At which strain along [100] under uniaxial stress does SrHfTiPbO6 (Pmm2) attain a density of 7.791 g/cm³ (tolerance 0.004 g/cm³)? This is addressed with PET-MAD-S 1.6 calculations performed in UPET. Calculations are available only at the following settings: -3.6, -2.4, -1.2 and 0 %.

Starting at 0 %, the calculation returns 7.706 g/cm³. It is known that stretching a crystal usually lowers its density. As the value so far is too low, the search moves to -2.4 %, which gives 7.769 g/cm³. From a straight line through the last two runs, the target lies at about -3.2 %. The run at -3.6 %, the closest available setting, gives 7.793 g/cm³. As this is within tolerance of the target value, no further runs are needed.

The following table gives each run described above, in the order in which it was made.

\begin{tabular}{lr}
\hline
strain (\%) & density (g/cm³) \\
\hline
0 & 7.706 \\
-2.4 & 7.769 \\
-3.6 & 7.793 \\
\hline
\end{tabular}